There are 12 crystals of three elements to choose from. We want one with a band gap of 3.6 eV, give or take 0.2 eV. Each candidate is calculated in turn with AM05 in Quantum ESPRESSO. The structures themselves were not relaxed here. That was done before, with PBEsol.

One property is known from the start: the mean atomic mass. The table lists it for every candidate.

\begin{tabular}{lrr}
\hline
candidate & structure & mean atomic mass (u) \\
\hline
Sc2InN3 & P3m1 & 41 \\
Al4InN5 & R3m & 29 \\
FeTeSe & Pmn2\_1 & 87 \\
Zn2TeSe & P-4m2 & 84 \\
ZrTiSe4 & P-4m2 & 76 \\
Cd4HgTe5 & R3m & 129 \\
HfSi2O6 & C222 & 37 \\
SrRuO3 & cubic perovskite & 47 \\
LaNbO4 & C2/c & 49 \\
Mg3BeO4 & I-42m & 18 \\
CaSO4 & Cmcm & 23 \\
LaSeO & Cmce & 78 \\
\hline
\end{tabular}

A rule of thumb guides the next pick. In earlier results for crystals of three elements, those with a higher mean atomic mass mostly have a smaller band gap.

1. The first candidate is CaSO4. Its band gap comes out at 6.2 eV.
2. That is too high. So the next crystal should have a higher mean atomic mass. We pick LaNbO4, with 49 u. It gives 3.6 eV.

So the search has found its crystal. It took two runs.